We searched for the pressure that brought the c-axis lattice thermal conductivity at 300 K of KLaO2 (R-3m) to 5.42 W/(m K), within 0.20 W/(m K), using PBEsol calculations in Quantum ESPRESSO 7.5. Runs were limited to 0, 2.5, 5 and 7.5 GPa, and the answer was sought among these settings only.

The first run, at 0 GPa, gave 2.48 W/(m K). The opening run sat at one end of the range of settings, and its result was too low. That left settings on one side only, and the run at 2.5 GPa that followed gave 3.35 W/(m K).

A linear estimate from the last two runs put the target at about 8.4 GPa, so we ran at 7.5 GPa, the closest setting available. It gave 5.49 W/(m K). This was within the tolerance, and the search ended there.